## The shear strain between [11-20] and [0001] at which PtS2 (CdI2 type) reaches the wanted mean nearest-neighbour distance

Our aim was to tune the shear strain between [11-20] and [0001] until the mean nearest-neighbour distance of PtS2 (CdI2 type) came within 0.0005 Å of 2.4167 Å. All runs were done in CP2K with optB88-vdW. The runs were limited to 0, +2.25, +4.5 and +6.75 %, so no other settings were available to us.

The first run, at +2.25 %, gives 2.4194 Å. This is too high, and one run cannot tell us which way to go, so we tried 0 % next. It gives 2.4221 Å. A straight line through the last two runs reaches the target at about +4.5 %. The nearest setting we can use is +4.5 %, and it gives 2.4164 Å. This meets the target of 2.4167 Å within the tolerance, which ends the search.